A target volume per atom among crystals of space group P3m1

Calculations with AM05+U in VASP are run on one candidate at a time to find which of 9 crystals of space group P3m1 has a volume per atom of 21.362 Å³, within 0.100 Å³.

Before any calculation of the target property, the mean atomic mass of every candidate was already available, as listed below.

```
candidate   mean atomic mass (u)
Zn2Pb2SeS3                  90.0
Zn3HgSe2S2                  77.3
Zn2Cd2SeS3                  66.3
Zn2Hg2SeS3                  88.4
MgZn3Se2S2                  55.3
GaCdCuO3                    48.9
Zn2CdSe3                    80.0
Mg2Zn2SeS3                  44.3
Zn2CdS3                     56.6
```

Since earlier results for crystals of space group P3m1 show that those with a higher mean atomic mass mostly also have a larger volume per atom, the mean atomic mass served as a guide in choosing the next candidate.

1. A first calculation, for Zn2Hg2SeS3, returns 22.835 Å³.
2. Being above the target, this calls for a lower mean atomic mass. The next candidate is therefore Zn2CdSe3, whose mean atomic mass of 80.0 u leads to 23.933 Å³.
3. Contrary to the rule of thumb, Zn2CdSe3 took the value further from the target. The mean atomic mass evidently does not decide the outcome by itself, and the search goes on. To bring the value down, the search turns to Zn2Cd2SeS3, which has a lower mean atomic mass of 66.3 u. Its result is 22.561 Å³.
4. A straight line through the last two results puts the target at a mean atomic mass of about 54.3 u. Of the candidates left, MgZn3Se2S2 comes closest, with 55.3 u, and gives 21.461 Å³.

This crystal is the one that was looked for, and the search stopped here.